This section looks among 11 crystals that contain zinc for one whose band gap lies within 0.060 eV of 1.604 eV. Each candidate was calculated in turn with PBE+D3(BJ)+U in VASP. Earlier calculations provide the following values of the mean nearest-neighbour distance for the candidates.

| candidate | mean nearest-neighbour distance (Å) |
|---|---|
| ZnSn3O4 (P4mm) | 2.075 |
| ZnSiN2 (Pna2_1) | 1.801 |
| Li4ZnCd3As4 (P-43m) | 2.611 |
| ZnCdSeS (P3m1) | 2.438 |
| Mg2Zn3CdSe6 (P31m) | 2.476 |
| MgZn3Cd2Se3S3 (P31m) | 2.428 |
| ZnHgSe2 (R3m) | 2.497 |
| MgZn3Cd2Se6 (P31m) | 2.484 |
| Zn4Se3S (P-43m) | 2.371 |
| MgZnSe2 (P3m1) | 2.468 |
| ZnSnO2 (P4mm) | 2.046 |

In earlier results for crystals that contain zinc, those with a larger mean nearest-neighbour distance mostly had a smaller band gap. I relied on this when choosing the next candidate. I began with ZnSn3O4, which gave 0.655 eV. With the result too low, a smaller mean nearest-neighbour distance was called for, and ZnSiN2 (1.801 Å) came next, giving 4.112 eV. I estimated the required mean nearest-neighbour distance at about 2.000 Å with a straight line through the last two points. ZnSnO2, at 2.046 Å, was the closest match left and gave 1.575 eV. This crystal is the one that was sought, and the search ended after three runs.